We want the lattice parameter b of Ti3WSi4 (Pm) to equal 3.648 Å, within 0.002 Å. The setting we vary is the pressure. Each run is a PBE calculation in VASP. Only the following settings can be chosen for a run: 0, 2.5, 5 and 7.5 GPa.

At 0 GPa, the first calculation yields 3.682 Å. The current value is too high. Here the physics helps, since pressure usually shortens the lattice parameters. The next setting is therefore 5 GPa. It gives 3.649 Å. That is what we wanted. The target of 3.648 Å is reached within the tolerance, and the search ends after two runs.